The aim is to find the biaxial strain in its plane at which TaS2 (single layer) has a film height of 3.00 Å, to within 0.01 Å. I use MS2 in GPAW. Runs are available at -1, 0, +1 and +2 % and at no other settings.

My first run is at 0 %. It gives 3.06 Å. Too high so far. I probe -1 % to see which way the value moves, and obtain 3.09 Å.

A linear estimate from the two latest runs gives about +2.0 %. The closest setting I can use is +2 %. It gives 3.00 Å. This result lies within the tolerance of the target, and I stop after three runs.